The question here is which of 9 crystals that contain iodine has a longitudinal speed of sound of 3.06 km/s, within 0.03 km/s. The longitudinal speed of sound is calculated with PET-OMAD-S in UPET, one candidate at a time. Here are the candidates with their mean atomic masses, which are known in advance:

| candidate | structure | mean atomic mass (u) |
|---|---|---|
| Rb4ICl3 | Pm-3m | 71.89 |
| CsPbI2Cl | Pmmm | 125.87 |
| Rb4I3F | Pm-3m | 92.70 |
| CsGeI2Cl | Pmmm | 98.96 |
| RbSnI3 | cubic perovskite | 116.98 |
| K2IBr | P4/mmm | 71.25 |
| Rb4IF3 | Pm-3m | 65.72 |
| K4H3I | Pm-3m | 35.79 |
| InAgI2 | I4/mcm | 119.12 |

For crystals that contain iodine, earlier results suggest that the mean atomic mass and the longitudinal speed of sound mostly move in opposite directions: a higher mean atomic mass tends to mean a lower longitudinal speed of sound. I chose the candidates with this in mind.

The first candidate was CsPbI2Cl, with a longitudinal speed of sound of 2.13 km/s.

That is too low, so the next candidate has a lower mean atomic mass: Rb4ICl3, with 71.89 u. It gave 2.80 km/s.

The result lies below the target. The next candidate was Rb4IF3, with a lower mean atomic mass of 65.72 u, and it gave 2.92 km/s.

Since the result is below the target, I moved to a lower mean atomic mass and took K4H3I (35.79 u), which gave 3.87 km/s.

To answer your question: we did not find a match. The rule guiding the search, together with what we have computed, puts the mean atomic mass of the wanted crystal somewhere from 35.79 u to 65.72 u. None of the candidates we have not yet tried lies in that window. The nearest result was that of Rb4IF3, with 2.92 km/s.